The goal is an energy above the undeformed crystal of 10 meV/atom for Na3Sb (P6_3/mmc), give or take 1 meV/atom. The question is what isotropic strain gets there. We use PBEsol calculations in the unnamed code to find out. Runs were possible at a fixed set of settings only. These were -3, -2.25, -1.5 and -0.75 %.

We start at -0.75 %. The result is 1 meV/atom. It is known that the energy rises as the crystal is deformed further. With the value too low, the search turns to -1.5 %. The result there is 4 meV/atom. This is closer, but not there yet. We push on to -3 % and get 16 meV/atom. The target lies between the results at -3 % and -1.5 %. So we try -2.25 %, which lies in between. It gives 9 meV/atom. That meets the target of 10 meV/atom, so the search is over.